The volume per atom of AlGa2N3 (Cc) as a function of biaxial strain in the (001) plane: work so far

We want to find the biaxial strain in the (001) plane at which the volume per atom of AlGa2N3 (Cc) comes to 10.880 Å³, to within 0.030 Å³, using PET-MAD-S 1.6 calculations in UPET. We can run the calculation at -3, -2, -1 and 0 %, but not at settings between these values.

Our first calculation was done at 0 %. It gives 11.053 Å³. Our current value was too high. Physics helps here: stretching a crystal usually gives it more volume. That fixes the side of the next setting, −2 %, and the run there gave 10.699 Å³. Taking a straight line through the last two runs, we expect the target near −1.0 %. The run at −1 %, the nearest setting available, gives 10.876 Å³. That result falls inside the tolerance, and the search ends after three runs.

Here is the full list of runs described in this section, in the order in which they were carried out.

| strain (%) | volume per atom (Å³) |
|---|---|
| 0 | 11.053 |
| −2 | 10.699 |
| −1 | 10.876 |